We want to find, among 11 crystals that contain titanium, a crystal whose Debye temperature is 547 K, allowing 20 K. The Debye temperature is calculated for one candidate after another with MACE-MPA-0 in MACE.

We already know the mean atomic mass of all candidates, as follows.

```
candidate   structure  mean atomic mass (u)
TiNb3Al12       Im-3m                    41
Ti3CoSi4           Pm                    39
TiWN             P3m1                    82
Ti2As2O          Cmcm                    52
TiTa2NbN4        P2/m                    70
TiTaTe2Se2         Pm                   107
TiAlNiAg         P4mm                    60
TiTaNbRu3        P4mm                   104
Ti4Al3C6     P6_3/mmc                    26
HfTiNbN3         Imm2                    60
Ti4Cr4CN7        Amm2                    32
```

Earlier results for crystals that contain titanium show that those with a higher mean atomic mass mostly have a lower Debye temperature, and this guides the choice. The first candidate is TiTaTe2Se2, and its Debye temperature comes out as 161 K. Since the value is too low, we pick a candidate with a lower mean atomic mass. That is Ti2As2O, at 52 u, which yields 235 K. The value falls short, so we go to Ti4Al3C6, whose mean atomic mass of 26 u is lower. We obtain 873 K. Treating the last two results as lying on a straight line, we expect the target near a mean atomic mass of 39 u. We take Ti3CoSi4, whose mean atomic mass of 39 u is closest, and get 538 K. The search is complete after four runs, since this crystal meets the requirement.